### Finding the biaxial strain in the (001) plane that gives ScZn2CuSe4 (I-42m) a target volume per atom

We determine the biaxial strain in the (001) plane at which the volume per atom of ScZn2CuSe4 (I-42m) reaches 23.385 Å³ within 0.030 Å³, using optB86b-vdW calculations in VASP. We considered exclusively the values -3, -2, -1 and 0 %.

We start at −1 % and obtain 23.539 Å³. The value so far is too high. Since stretching a crystal usually gives it more volume, the next run uses −3 % and gives 23.177 Å³. From a straight line through the two latest results, the target lies near −1.9 %. We use −2 %, the closest setting, and obtain 23.365 Å³. This lies within the tolerance of the target, so the search ends after three runs.

In order of execution, the calculations discussed above are as follows.

```
strain (%)  volume per atom (Å³)
−1                        23.539
−3                        23.177
−2                        23.365
```